The aim is to find the pressure at which SrAl2SnO6 (I-42m) has a mean nearest-neighbour distance of 1.9670 Å, within 0.0010 Å. Each run is an r2SCAN calculation in VASP. Only 0, 2, 4 and 6 GPa are possible as settings for the runs.

The first setting is 6 GPa, and it gives 1.9645 Å. The current result is too low, and pressure usually brings the atoms closer together. The search therefore continues with 4 GPa, which gives 1.9698 Å. Among the available settings, none hits the target. The results for 4 GPa and 6 GPa bracket 1.9670 Å, and these two settings are neighbours. The better of them is 6 GPa, with 1.9645 Å. By linear interpolation, the target would be reached at roughly 5.1 GPa.